For LaTeCl (P4/nmm), the question was at which strain along [110] under uniaxial stress its maximum zone-centre phonon frequency without LO shift would equal 226 cm⁻¹, within 2 cm⁻¹. It was answered with PET-OMat-S calculations run in UPET. Runs were possible only at -3.6, -2.4, -1.2 and 0 %.

The search began at -2.4 %, which gave 247 cm⁻¹. The value was above the target. With only one run the direction was unknown, so a second run followed at -3.6 %, giving 259 cm⁻¹. The straight line through the two latest points met the target at about -0.3 %. At 0 %, the nearest available setting, the result was 226 cm⁻¹. The result matched the target of 226 cm⁻¹ within the tolerance, and no further runs were made.